## Finding the pressure that gives MoS2 (3R-MoS2 type) a target density

This page tracks a search for the pressure that brings the density of MoS2 (3R-MoS2 type) to 5.6 g/cm³ within 0.1 g/cm³, with each run done in the unnamed code at the r2SCAN+rVV10 level. Runs are only possible at the following settings: 0, 0.7, 10 and 30 GPa.

At 0 GPa, the first calculation yields 4.9 g/cm³.

Our current value is too low. Physics points the way here: pressure raises the density. Following that, we moved to 10 GPa and obtained 5.6 g/cm³.

At 10 GPa we obtain 5.6 g/cm³, close enough to 5.6 g/cm³, and the search stops after two runs.